Runs with MACE-MPA-0 in MACE determine the strain along [11-20] under uniaxial stress at which WN (WC type) has a transverse strain of 0.25 %, within 0.05 %. Only the settings -1.5, -0.75, +0.75 and +1.5 % are available for this search.

Starting at +1.5 %, the calculation gives -0.46 %. The current value is too low. It is known that a crystal that is stretched in one direction usually shrinks across it. This points the search to -0.75 %, and the run there gives 0.24 %. The run at -0.75 % meets the target of 0.25 % with 0.24 %, after two runs in all.